Finding a crystal with a target transverse speed of sound among crystals of space group Pmc2_1

Among 10 crystals of space group Pmc2_1, find one with a transverse speed of sound of 3.275 km/s (tolerance 0.050 km/s). Calculations: MACE-MPA-0 in MACE, one candidate per run. For all candidates the mean atomic mass is known already:

| candidate | mean atomic mass (u) |
|---|---|
| ScTaGa2Ag2 | 96.85 |
| SrSc2HfO6 | 45.20 |
| NiRuGe2 | 76.26 |
| YNbO4 | 40.97 |
| CoPtSi2 | 77.55 |
| PdPtSiGe | 100.55 |
| PdPtGe2 | 111.69 |
| MnFeB2 | 33.10 |
| Pd2SiGe | 78.39 |
| ScNbP2 | 49.95 |

Going by past results for crystals of space group Pmc2_1, those with a higher mean atomic mass mostly show a lower transverse speed of sound, and the candidate is chosen accordingly.

1. The first candidate is PdPtSiGe, with a transverse speed of sound of 2.173 km/s.
2. Too low. A lower mean atomic mass should help, so the next candidate is CoPtSi2, with a mean atomic mass of 77.55 u. It gives 2.977 km/s.
3. By a linear estimate the target needs a mean atomic mass of about 69.03 u. I ran NiRuGe2 (76.26 u), the nearest remaining, and got 2.834 km/s.
4. That went against the rule of thumb: NiRuGe2 is further from the target, so more than the mean atomic mass matters. As the value fell short of the target, ScNbP2, whose mean atomic mass is lower at 49.95 u, was calculated next and gave 3.259 km/s.

This crystal fits, so the search stops.